We search 12 crystals with the wurtzite structure for a formation energy of −2.70 eV/atom, within 0.08 eV/atom. The calculations use PBEsol in Quantum ESPRESSO. One candidate is done at a time. Candidates and their known mean atomic mass:

```
candidate  mean atomic mass (u)
SnC                       65.36
CuI                       95.22
WP                       107.41
BSb                       66.28
MgO                       20.15
MoN                       54.98
GaSb                      95.74
GeSn                      95.67
WC                        97.93
ZnO                       40.69
BP                        20.89
InAs                      94.87
```

Earlier data on crystals with the wurtzite structure help here. Those with a higher mean atomic mass tend to have a higher formation energy. So the mean atomic mass points to the next candidate.

Start with WC. Result: 0.48 eV/atom. Too high. Next comes a crystal with a lower mean atomic mass, BP (20.89 u). Result: −0.43 eV/atom. Since the result is too high, the next candidate has a lower mean atomic mass. This is MgO, with 20.15 u. Its result: −2.67 eV/atom. This crystal matches the target −2.70 eV/atom. The search stops after three runs.